The aim is the biaxial strain in the (0001) plane at which BaSrTi2O6 (R3m) has a volume per atom of 12.81 Å³, to within 0.04 Å³. Calculations use PET-OMat-S+D3(BJ) in UPET. Runs are restricted to -2, -1, 0, +1 and +2 %, and the search is confined to these settings.

The search begins at +2 %, with a result of 13.01 Å³. It is known that stretching a crystal usually gives it more volume. Because the current value is too high, the next run used +1 % and obtained 12.79 Å³. That result is within the tolerance, and the search stops after two runs. Interpolating between the runs places exactly 12.81 Å³ near +1.09 %.